The question is which share of Sb replaced by As brings the volume per atom of Al3GaSb4 (Pm) to 27.6 Å³, within 0.3 Å³. It is answered by PBEsol calculations carried out with VASP. Runs are available at 0, 25, 50, 75 and 100 % and at no intermediate or further settings.

Starting at 50 %, the calculated value is 25.9 Å³. Because the value is too low and one point does not give the direction, the next run is at 75 %. The result is 24.3 Å³. A linear estimate from the last two results gives about 23 %. The closest setting that can be used is 25 %, and it gives 27.5 Å³. This is sufficiently close to the target of 27.6 Å³, so the search ends after three runs.